We want to find the biaxial strain in the (0001) plane at which the strain normal to the plane of Zn2CdS3 (P3m1) reaches −0.687 %, within 0.100 %. To answer this, we run Stillinger-Weber calculations in LAMMPS. Calculations can be run only at the settings -1.6, -0.8, +0.8 and +1.6 %.

We start with −0.8 % and obtain 0.680 %.

The result is too high. Physics helps with the next choice here: a crystal that is stretched in a plane usually gets thinner across it. Following this, we move to +0.8 %, which gives −0.653 %.

Since this falls within the tolerance, the search ends after two runs.